Calculations with HSE06@PBE in GPAW were run one candidate at a time to find which of 12 crystals that contain silicon gives a band gap of 2.251 eV within 0.200 eV. All calculations used structures previously relaxed at the LDA level.

The mean atomic mass was known for each candidate in advance:

| candidate | structure | mean atomic mass (u) |
|---|---|---|
| SiSe2 | Fdd2 | 62.01 |
| HfSiC2 | P3m1 | 57.65 |
| SiO2 | Ima2 | 20.03 |
| SiSn | R-3m | 73.40 |
| ZrSi3O8 | R3m | 25.29 |
| SnSiO4 | Cmmm | 35.13 |
| SiGe2SnO8 | C2/m | 35.00 |
| Si5GeN8 | Pm | 23.22 |
| ZrSiGe2O8 | Cmm2 | 32.71 |
| Si3Sn | P-4m2 | 50.74 |
| SiGe5N8 | I-4 | 35.95 |
| Ag2SiTeO6 | R3 | 46.74 |

For crystals that contain silicon, earlier results indicated that the band gap was mostly smaller where the mean atomic mass was higher. The search made use of this.

The initial candidate, SiGe2SnO8, yielded a band gap of 4.121 eV. With the result too high, the search moved to a higher mean atomic mass: Si3Sn (50.74 u), which gave 0.698 eV. A linear estimate from the last two results placed the target near a mean atomic mass of 43.60 u. The closest remaining candidate, Ag2SiTeO6 at 46.74 u, returned 2.219 eV. The requirement was met, and no further crystals were examined.